We want to find the pressure at which C4S3N5 (P-1) has a lattice parameter b of 8.28 Å, give or take 0.02 Å. To get there, we run HSE06+D3(BJ) in the unnamed plane-wave code. We can only run it at 0, 1, 2 and 4 GPa, so those are the settings to pick from.

Starting at 0 GPa, we get 8.42 Å.

So far the result is too high. The physics helps here: pressure usually shortens the lattice parameters. Following that, we pick 1 GPa, which comes out at 8.27 Å.

This result meets the target within the tolerance, and with two runs made, we're finished.

For the record, interpolation between the runs puts exactly 8.28 Å at about 0.93 GPa.